Here the goal is a density of 4.408 g/cm³ for MgGeN2 (R3m), within 0.020 g/cm³, and the setting to vary is biaxial strain in the (0001) plane. All runs use PBEsol in Quantum ESPRESSO 7.5. Settings other than -2.4, -1.2, 0, +1.2 and +2.4 % could not be run, so only those values are covered.

First try: 0 %, which gives 4.334 g/cm³. The value so far is too low. Since stretching a crystal usually lowers its density, the next setting to try is -1.2 %, which gave 4.419 g/cm³. With that, the target is met within tolerance and no further runs are needed.